The goal is the biaxial strain in its plane at which TaSe2 (single layer) has a work function of 5.48 eV, to within 0.01 eV. Each run uses PBE in SIESTA 5.4.2. The choice of setting is limited to -2, -1, 0, +1 and +2 %.

A first calculation at -1 % gives 5.52 eV.

The result lies above the target. Which way to move is not yet clear, so a second run follows at -2 %. It gives 5.49 eV.

This meets the target, 5.48 eV, within the tolerance. The search took two runs.